Which of 11 point defects in crystals that contain germanium has a maximum gap near the Fermi level of 0.398 eV, within 0.080 eV? To answer this, we calculate the maximum gap near the Fermi level with PBEsol in GPAW 26.7.0, one candidate at a time.

Earlier calculations already give the distance to the site's neighbours of each candidate, as listed in the table below.

\begin{tabular}{lrrr}
\hline
candidate & crystal structure & defect & mean distance to neighbours (Å) \\
\hline
SiGeO4 & Cmmm & B-doped, cell of 24 atoms & 1.97 \\
SiGe5N8 & Pm & C-doped, cell of 28 atoms & 1.89 \\
SiGe & I-4m2 & 16.7\% As & 2.47 \\
GeBi2Te4 & – & Cd-doped, sheet, cell of 28 atoms & 3.04 \\
Ge3Sn3N8 & R3 & O-doped, cell of 28 atoms & 2.04 \\
Sc2Ge2S5 & – & 20\% As, sheet & 2.64 \\
GeSnO4 & Cmmm & Hf-doped, cell of 24 atoms & 2.07 \\
SiGe2 & F222 & 5\% As, −1\% biaxial strain in the (110) plane & 2.44 \\
Si5Ge & Pm & 2.5\% Ga & 2.41 \\
GeTe & R3m & Bi-doped, +1\% biaxial strain in the (0001) plane, cell of 32 atoms & 2.95 \\
Si2GeN4 & R3m & O-doped, cell of 28 atoms & 2.01 \\
\hline
\end{tabular}

Since earlier results for point defects in crystals that contain germanium show that a larger distance to the site's neighbours mostly goes with a smaller maximum gap near the Fermi level, we can use the distance to the site's neighbours to guide the choice.

The search starts with Sc2Ge2S5 with 20% As, which gives 0.226 eV.

That is too low, so the next candidate should have a smaller distance to the site's neighbours: SiGe with 16.7% As, at 2.47 Å. It gives 0.355 eV.

That is close enough to 0.398 eV, and the search ends with this crystal.